Selection among crystals that contain germanium by minimum direct gap

Which of the 8 crystals that contain germanium has a minimum direct gap of 1.50 eV, to within 0.02 eV? Calculations with vdW-DF-cx in Quantum ESPRESSO 7.5 answer this, taking one candidate at a time. Before the calculations reported here, each structure was relaxed using rev-vdW-DF2.

Values of mean atomic mass, already known for all candidates, are as follows.

```
candidate   structure  mean atomic mass (u)
ScGeBiTe4         R3m                 119.6
Ge2As2Te4S        R3m                  93.1
Ge4TeSe2S          Pm                  76.0
GeBi4Te7        P-3m1                 150.1
GeBi2Te4         R-3m                 143.0
TiGeO3            R-3                  33.7
GeBiSbS4          R3m                  75.9
Ge4Se3S            Pm                  69.9
```

Among crystals that contain germanium, a higher mean atomic mass has in earlier results mostly gone with a smaller minimum direct gap. The choice of candidates follows this rule.

The first candidate is GeBi2Te4, with a minimum direct gap of 0.52 eV. The value is below the target, which calls for a lower mean atomic mass. TiGeO3, at 33.7 u, gives 1.51 eV. The tolerance is met, and this crystal is the one looked for. The search took two runs.